This search looks for the biaxial strain in the (0001) plane that gives Ta2VN3 (P-6) a volume per atom of 10.17 Å³. The tolerance is 0.02 Å³. Each run uses PBEsol in SIESTA. Only -2.25, -1.5, -0.75 and 0 % can be used. Other settings are not available for runs.

A first calculation at 0 % gives 10.54 Å³. So far the result is too high. Since stretching a crystal usually gives it more volume, the search moves to −0.75 %. That run gives 10.42 Å³. The last two runs suggest, on a straight line, a setting of about −2.31 %. The nearest available one is −2.25 %. At −2.25 %, the value is 10.18 Å³. The result meets the target of 10.17 Å³ within the tolerance. The search stops after three runs.